At which pressure does the Fermi velocity of LaC2 (I4/mmm) reach 8.02 ×10⁵ m/s, within 0.02 ×10⁵ m/s? Calculations with r2SCAN+D4 in VASP are used to answer this question. Calculations are available only at the following settings: 0, 2, 4, 6 and 8 GPa.

A first calculation at 4 GPa yields 7.81 ×10⁵ m/s.

Too low, then, though one run cannot tell which way to adjust. A second run at 2 GPa produces 7.70 ×10⁵ m/s.

A straight line through the previous two results meets the target at approximately 7.8 GPa. Running at the nearest available setting, 8 GPa, gives 8.01 ×10⁵ m/s.

The result falls within the tolerance, which concludes the search.